Candidates come from a set of 11 films with (010) faces, and r2SCAN calculations in VASP 6.6.1 give the net spin moment per atom of each in turn until one reaches 1.27 μB, within 0.07 μB. A relaxation with PBEsol precedes these calculations and supplies the crystal structures.

The following table lists the density of states near the Fermi level for each candidate, taken from earlier calculations.

| candidate | crystal structure | film | DOS within 0.2 eV of the Fermi level (states/eV per atom) |
|---|---|---|---|
| Ir3Ru3Se2O10(010) | – | 10 Å, Se at the surface | 0.5 |
| Fe3Co(010) | Immm | 4.0 Å | 0.7 |
| FeB4(010) | Pnnm | 7.9 Å | 0.3 |
| MnCoP(010) | Pnma | 6.8 Å | 0.6 |
| Zr2VCN2(010) | Imm2 | 6.7 Å | 0.2 |
| NbMnP(010) | Pnma | 7.1 Å | 0.7 |
| VMo2Si5Ge(010) | Cm | 9.0 Å | 0.5 |
| V2CoSe4(010) | C2/m | 5.0 Å | 0.3 |
| FeNiB2(010) | P2_1/m | 7.5 Å | 0.5 |
| Fe2Co2NiPt(010) | Amm2 | 7.3 Å | 0.7 |
| CoNi2Pt2(010) | Imm2 | 5.4 Å | 1.0 |

The choice follows a trend in earlier results for films with (010) faces: where the density of states near the Fermi level is higher, the net spin moment per atom is mostly larger as well. First, we calculate Fe2Co2NiPt(010) and obtain 1.83 μB. This is too high, so the next candidate has a lower density of states near the Fermi level: Ir3Ru3Se2O10(010), at 0.5 states/eV per atom. It gives 0.06 μB. A straight line through the last two results puts the target at a density of states near the Fermi level of about 0.6 states/eV per atom. Of the remaining candidates, MnCoP(010) comes nearest (0.6 states/eV per atom) and gives 1.22 μB. The search therefore ends with this crystal as the one sought.